Searching crystals that contain molybdenum for a given phonon-limited resistivity at 300 K

The task is to find, among 15 crystals that contain molybdenum, one whose phonon-limited resistivity at 300 K is 29.2 μΩ cm within 1.0 μΩ cm. The phonon-limited resistivity at 300 K comes from r2SCAN calculations in the unnamed code, run for one candidate at a time.

Earlier calculations give the Fermi velocity for every candidate, listed below.

| candidate | mean Fermi velocity (×10⁵ m/s) |
|---|---|
| NbWMo (I4mm) | 8.179 |
| Ti2AlMo (Heusler) | 3.312 |
| TaCo2Mo (Cmmm) | 4.233 |
| Mo2BAs (P-6m2) | 4.380 |
| Ti2RuMo (Heusler) | 4.867 |
| ZrTiIrMo (F-43m) | 3.780 |
| AlMoC2 (P-6m2) | 8.049 |
| NbMo3 (P4/mmm) | 7.446 |
| WMoC2 (P-3m1) | 3.682 |
| CuMo3 (Cu3Au type) | 6.883 |
| TiMo3 (Fm-3m) | 5.700 |
| ZrNbMo2 (Heusler) | 5.428 |
| PtIrWMo (Pmmm) | 5.204 |
| TaWMo (I4mm) | 8.240 |
| TiMoGe2 (P4mm) | 5.497 |

In earlier results for crystals that contain molybdenum, the Fermi velocity and the phonon-limited resistivity at 300 K mostly move in opposite directions. A higher Fermi velocity therefore points to a lower phonon-limited resistivity at 300 K, and that guides the choice.

The first candidate is ZrTiIrMo, with a phonon-limited resistivity at 300 K of 23.5 μΩ cm.

That is too low, so the next pick has a lower Fermi velocity: Ti2AlMo, with 3.312 ×10⁵ m/s. It gives 35.4 μΩ cm.

From the last two results, the linear estimate is a Fermi velocity of about 3.556 ×10⁵ m/s. Among those left, WMoC2 is nearest with 3.682 ×10⁵ m/s. It gives 29.5 μΩ cm.

That matches the target within the tolerance, so the search stops with this crystal.